Here the lattice parameter a of Sn2SeS (Pmn2_1) should come out at 4.13 Å, within 0.01 Å. The unknown is the pressure. We search for it with rVV10 runs in the unnamed plane-wave code. Only a fixed set of settings is allowed: 0, 2, 4 and 6 GPa.

Run one, at 0 GPa, returns 4.16 Å. The current value is too high. It is known that pressure usually shortens the lattice parameters. This points towards 4 GPa, which gives 4.10 Å. On a straight line through the last two results, the target lies at about 2.0 GPa. At 2 GPa, the nearest available setting, we get 4.13 Å. This meets the target of 4.13 Å. We stop here.